# A target density among crystals that contain sodium

The search covers 15 crystals that contain sodium and seeks a density of 5.793 g/cm³, within 0.200 g/cm³. Each step is one PBEsol calculation in VASP 6.6.1. Already known for every candidate is its mean atomic mass:

```
candidate	structure	mean atomic mass (u)
NaAgHgTe2	P-4m2	117.33
NaLaSe2	R-3m	79.96
NaMnFeAs2	Cmme	56.72
Na2Co3P2Cl2	C2/c	39.51
NaCaYCu2S4	P-42m	45.26
KNaTa2O6	Pmm2	52.00
Na4I2O	I4/mmm	51.68
Na3BiO4	P2/c	42.74
Na2SeO3	P321	28.82
NaTlCl3	Fm-3m	66.74
NaMgCuTe2	P-4m2	73.21
KNa7Se4	P-43m	42.99
NaLuAl4	Pm	50.98
NaBi4IO6	P6/mmm	90.15
Na2SiO3	Cmc2_1	20.34
```

Guide: among crystals that contain sodium, earlier results link a higher mean atomic mass with a higher density in most cases.

1. The first candidate is Na4I2O. Its density comes out as 3.525 g/cm³.
2. The value falls short of the target, so the choice moves to a higher mean atomic mass. NaBi4IO6 (90.15 u) gives 6.023 g/cm³.
3. Linear estimate from the last two results: mean atomic mass about 86.61 u. The nearest remaining candidate, NaLaSe2 at 79.96 u, gives 4.797 g/cm³.

After three runs, the search ends without a match. The results so far and the rule that guided the search put the wanted mean atomic mass between 79.96 u and 90.15 u, but no untried candidate falls in that range. The closest result was that of NaBi4IO6, at 6.023 g/cm³.